## Search among crystals of space group P-43m for a target bulk modulus

Among 10 crystals of space group P-43m, a crystal with a bulk modulus of 34.9 GPa (tolerance 5.0 GPa) is sought. Each candidate is calculated separately with SevenNet-l3i5 in SevenNet.

The candidates and their mean nearest-neighbour distance, as obtained in earlier calculations:

| candidate | mean nearest-neighbour distance (Å) |
|---|---|
| CaZn3O4 | 2.048 |
| Ca4Mg3Ge4Pb | 2.947 |
| Al3BP4 | 2.134 |
| GaIn3N4 | 2.068 |
| FeCu3S4 | 2.192 |
| AlIn3N4 | 2.023 |
| Mn3BeSe4 | 2.395 |
| Sc3GaN4 | 2.056 |
| MnCoS | 2.270 |
| AlIn3Bi4 | 2.882 |

In earlier results for crystals of space group P-43m, crystals with a larger mean nearest-neighbour distance mostly had a lower bulk modulus, and this is used to direct the search.

The search begins with CaZn3O4, which gives 109.2 GPa. Since the value exceeds the target, the search moves to a larger mean nearest-neighbour distance. Mn3BeSe4, at 2.395 Å, gives 65.4 GPa. Above target. Selecting a larger mean nearest-neighbour distance: AlIn3Bi4, mean nearest-neighbour distance 2.882 Å, result 32.9 GPa. This crystal is the one sought, and the search ends.